# Locating a wanted elastic constant C11 among crystals of space group P-4m2

One candidate at a time, calculations with r2SCAN in VASP determine the elastic constant C11 until one of 12 crystals of space group P-4m2 gives 72 GPa within 4 GPa.

Each candidate already has a calculated volume per atom from earlier work, listed here:

```
candidate    volume per atom (Å³)
GaInAs2                    25.536
Si3Pb                      24.551
Al2GaInP4                  21.629
Si3Ge                      20.742
Ge3Sn                      25.821
SiGe3                      22.121
In3AgSb2Te2                34.657
KMgScN2                    19.157
AlBAs2                     18.138
Si3Sn                      23.475
SiC3                        7.999
TlCuSe2                    25.753
```

Earlier results for crystals of space group P-4m2 show that those with a larger volume per atom mostly have a lower elastic constant C11. This guides the choice of candidates.

GaInAs2 comes first and gives 120 GPa.

Since the value lies above the target, the search picks Ge3Sn, whose volume per atom of 25.821 Å³ is larger. It gives 120 GPa.

Too high. A candidate with a larger volume per atom follows, namely In3AgSb2Te2 at 34.657 Å³, and yields 74 GPa.

In3AgSb2Te2 gives 74 GPa and thus meets the target. This ends the search after three runs.